The task is to find, among 11 crystals of space group P-42m, one with a volume per atom of 12.24 Å³ ± 0.70 Å³. Candidates are calculated one after another with PET-OMat-S in UPET.

The table gives the known mean atomic mass of all candidates.

```json
[
  {"candidate": "AlIn7N8", "mean atomic mass (u)": 58.9},
  {"candidate": "AlIn7As8", "mean atomic mass (u)": 89.4},
  {"candidate": "AlIn7P8", "mean atomic mass (u)": 67.4},
  {"candidate": "NaLi2CuMoSe4", "mean atomic mass (u)": 56.9},
  {"candidate": "Zn3Cd3P4", "mean atomic mass (u)": 65.7},
  {"candidate": "AlGa2AsN4", "mean atomic mass (u)": 37.2},
  {"candidate": "In4SbAsP2", "mean atomic mass (u)": 89.7},
  {"candidate": "ScAl2BN4", "mean atomic mass (u)": 20.7},
  {"candidate": "YAl2InN4", "mean atomic mass (u)": 39.2},
  {"candidate": "Zr2HfTiO8", "mean atomic mass (u)": 44.7},
  {"candidate": "Al2GaInN4", "mean atomic mass (u)": 36.8}
]
```

A guide for the search comes from earlier results for crystals of space group P-42m. Within this group, a higher mean atomic mass mostly goes with a larger volume per atom.

The first candidate is AlIn7As8, with a volume per atom of 28.80 Å³. The value is too high, so the search turns to a lower mean atomic mass: YAl2InN4, at 39.2 u, gives 13.66 Å³. Joining the last two results by a straight line gives a mean atomic mass of roughly 34.5 u for the target. The nearest candidate left is Al2GaInN4 (36.8 u), and it gives 12.14 Å³. The deviation is within the tolerance. The crystal sought has therefore been found after three runs.